I want to find, among 9 crystals that contain oxygen, one with a band gap of 2.412 eV within 0.080 eV. Each candidate is calculated separately with BEEF-vdW in VASP 6.6.1. The geometries come from a prior relaxation with HSE06. The mean atomic mass of each candidate is already known and listed below.

| candidate | structure | mean atomic mass (u) |
|---|---|---|
| LaZnPO | P4/nmm | 63 |
| TiSiO4 | P6_3mc | 23 |
| Sr3SiO | Pnma | 61 |
| Ag2HgSiTe3O | Cm | 105 |
| SrZnO2 | Pnma | 46 |
| LaBiTeO2 | I4mm | 101 |
| KNaNb2O6 | P4/mmm | 34 |
| Ag2HgSiTeSe2O | Cm | 93 |
| Ca2Ti2S3O3 | Fmm2 | 32 |

I choose using a trend from earlier results for crystals that contain oxygen: where the mean atomic mass is higher, the band gap is mostly smaller.

First I calculate TiSiO4: 4.145 eV. The value is too high, so the next candidate is LaZnPO, with a higher mean atomic mass of 63 u. It yields 0.739 eV. The straight line through the last two results crosses the target at a mean atomic mass of about 43 u. I therefore calculate SrZnO2 (46 u), which gives 2.405 eV. Answer: SrZnO2. Its value of 2.405 eV meets the target after three runs.